Finding the pressure that gives Al2Ga5SbAs6 (R3m) a target change in volume per atom

We run VASP with PBEsol at several values of the pressure until the change in volume per atom of Al2Ga5SbAs6 (R3m) lies within 0.300 % of −2.791 %. We restrict the calculations to the settings 2, 4, 6 and 8 GPa, since the setup admits no others.

Starting at 8 GPa, we find −9.299 %.

The first run uses the outermost setting and returns a value that is too low, so every remaining candidate lies on one side of it. The next run uses 4 GPa and gives −5.254 %.

Drawing a straight line through the last two results, we expect the target at about 1.6 GPa. The run at 2 GPa, the nearest setting, yields −2.797 %.

This lies within the tolerance, and the search ends after three runs.

All runs from this protocol appear below, in the order we carry them out.

| pressure (GPa) | change in volume (%) |
|---|---|
| 8 | −9.299 |
| 4 | −5.254 |
| 2 | −2.797 |